# Tuning the band gap of ZnCu2GeS4 (I-4) through the pressure

This part of the report searches for the pressure that gives ZnCu2GeS4 (I-4) a band gap of 0.57 eV, within 0.02 eV, based on calculations with PBE in the unnamed plane-wave code. Only the settings 0, 0.9, 2.1, 3, 4.5, 7, 9, 15 and 30 GPa were available for the runs.

The search begins at 15 GPa, where the result is 1.11 eV. This is too high, and one run alone does not show which way to go, so a second run was made at 30 GPa, which gives 1.38 eV. The previous step went the wrong way, and so the next run at 7 GPa, on the other side, gives 0.81 eV. Drawing a straight line through the last two results, the target would be reached at about -2.68 GPa. The closest setting available is 0 GPa, and it gives 0.47 eV. The last two runs give a straight line that meets the target at roughly 2.06 GPa, and the run at the closest available setting, 2.1 GPa, gives 0.58 eV. This value is sufficiently close to the target, and so no further runs were needed.

The following table brings together each of these runs, listed in the order they were done.

```
pressure (GPa)  band gap (eV)
15                       1.11
30                       1.38
7                        0.81
0                        0.47
2.1                      0.58
```